Matching a target Fermi velocity within crystals of four elements

From 11 crystals of four elements, find one with a Fermi velocity of 9.03 ×10⁵ m/s, to within 0.10 ×10⁵ m/s. Candidates are calculated singly with LAK in VASP 6.6.1. All structures come from an earlier relaxation with r2SCAN, a different method. The table gives the known mean atomic mass of the candidates:

```
candidate	mean atomic mass (u)
VWCN (R3m)	65
ScNbCS (R3m)	45
TaNbSiC (R3m)	78
ZrMoSiC (R3m)	57
AuSbTeSe (R3m)	131
ZrMoCN (R3m)	53
ZrSiSnC (Pmm2)	63
ScTaZnPt (P4mm)	122
TiWCN (R3m)	64
HfWSiC (R3m)	101
NbVSiC (R3m)	46
```

Guide for the choice: in earlier results for crystals of four elements, the Fermi velocity is mostly higher where the mean atomic mass is higher.

Candidate one, NbVSiC, has a Fermi velocity of 3.54 ×10⁵ m/s. The result lies below the target, so AuSbTeSe, whose mean atomic mass is higher at 131 u, is tried. It gives 9.05 ×10⁵ m/s. Here the crystal meets the target of 9.03 ×10⁵ m/s, and no further candidates need checking.